Screening crystals of space group P6_3/mmc that contain oxygen by their degree of spin polarisation near the Fermi level

The goal is a degree of spin polarisation near the Fermi level of 28.4 %, within 3.0 %, found among 9 crystals of space group P6_3/mmc that contain oxygen. The degree of spin polarisation near the Fermi level of each candidate is calculated in turn with PBEsol in Quantum ESPRESSO 7.5.

For reference, the table below gives the volume per atom of the candidates, taken from earlier calculations.

```
candidate  volume per atom (Å³)
BaCoO3                     12.8
NiAgO2                     11.1
VCuO2                       9.9
YFeO3                      12.2
MnSbO3                     12.8
NiAuO2                     11.2
ScMnO3                     10.9
NiO                        10.0
NaNiO2                     11.6
```

For crystals of space group P6_3/mmc that contain oxygen, the volume per atom and the degree of spin polarisation near the Fermi level have mostly risen together in earlier results. So we pick candidates with that in mind. We start with MnSbO3 and get 81.1 %. That is too high, so next is a crystal with a smaller volume per atom. This is ScMnO3, at 10.9 Å³, and it gives 26.9 %. This is the one. No further candidates are needed.